Finding the pressure that gives LaIn2SbO6 (P-3m1) the wanted volume per atom

The question addressed here is at which pressure the volume per atom of LaIn2SbO6 (P-3m1) reaches 14.75 Å³, within 0.03 Å³, and calculations with GPAW 26.7.0 at the PBEsol level are used to answer it. Calculations are available only at 0, 1.5, 3 and 6 GPa, so the answer has to be drawn from these settings.

At 6 GPa, the initial calculation yields 14.42 Å³. The result so far was too low, and since pressure lowers the volume per atom, the next run used 3 GPa, which gave 14.69 Å³. Since the change so far is in the right sense but too small, the calculation is repeated further along at 1.5 GPa and yields 14.84 Å³. No available setting satisfies the target of 14.75 Å³. The results for the adjacent settings 1.5 GPa and 3 GPa lie on either side of it without coming within the tolerance, and the nearer of them, 3 GPa, gives 14.69 Å³. Interpolating linearly between the two suggests that the target would be reached at about 2.4 GPa.